We look for the pressure at which Ca3PbO (Pm-3m) has a lattice parameter a of 4.7214 Å, within 0.0040 Å. All runs use PET-OMAD-S in UPET. Calculations can be run at 0, 1, 2 and 3 GPa and at no other settings.

The first run, at 0 GPa, gives 4.7969 Å.

The value so far is too high. Since pressure usually shortens the lattice parameters, the next run used 1 GPa, which gave 4.7701 Å.

A linear estimate from the last two runs puts the target near 2.8 GPa. We run at 3 GPa, the closest available setting, and get 4.7204 Å.

That lies within tolerance of the target of 4.7214 Å. The search ends after three runs.